Search for a given ionisation energy among films that contain tellurium

The question addressed here is which of 16 films that contain tellurium has an ionisation energy of 4.635 eV, within 0.070 eV. The ionisation energy is calculated for one candidate at a time with HSE06@PBE in GPAW. Structural relaxation preceded these calculations and was performed with PBEsol. Previous calculations have established the band gap of each candidate, and these values are summarized in the table.

| candidate | crystal structure | film | band gap (eV) |
|---|---|---|---|
| Ge2BiSbTe5(010) | Cm | 12.1 Å | 1.0 |
| CaPbTeSe(11-20) | – | 9 Å, Se at the surface | 2.1 |
| SnPb2TeSe2(010) | Imm2 | 6.2 Å | 1.2 |
| ZnCdHgTe3(100) | Imm2 | 6.7 Å | 1.9 |
| Cd3TeSeS(010) | Cm | 6.5 Å | 2.4 |
| SrTe(110) | rock salt | 11.7 Å | 2.2 |
| ZnCdTe2(11-20) | – | 9 Å, Te at the surface | 2.4 |
| Pb5TeS4(110) | I4/m | 20.1 Å | 1.0 |
| MgTe(10-10) | P6_3mc | 11.8 Å | 2.8 |
| AlInTeC(11-20) | R3m | 3.9 Å | 2.2 |
| MgCdTeS(11-20) | – | 8 Å, Te at the surface | 2.1 |
| TeO2(001) | P4_32_12 | 5.6 Å | 2.1 |
| CdTe(110) | zinc blende | 11.5 Å | 2.0 |
| ZnTe(10-10) | – | 7 Å, Te at the surface | 2.6 |
| LiBiTeSe(100) | Pmn2_1 | 4.5 Å | 1.8 |
| Ge2SnTe2Se(010) | Cm | 8.3 Å | 1.0 |

Prior results for films that contain tellurium suggest that the ionisation energy is mostly higher where the band gap is larger, and the search makes use of this relation. The first candidate is MgCdTeS(11-20), and its ionisation energy comes out at 5.500 eV. As the result is too high, SnPb2TeSe2(010) is chosen next, its band gap of 1.2 eV being smaller. It produces 4.322 eV. This result is too low, so a crystal with a larger band gap is taken next: LiBiTeSe(100), whose band gap is 1.8 eV. It gives 5.203 eV. Taken together with the guiding rule, the results place the band gap of the desired crystal between 1.2 eV and 1.8 eV, in keeping with the target of 4.635 eV. No candidate yet to be examined has a band gap in this range, and the search therefore concluded without a result. Of the crystals computed, SnPb2TeSe2(010) came closest, with 4.322 eV.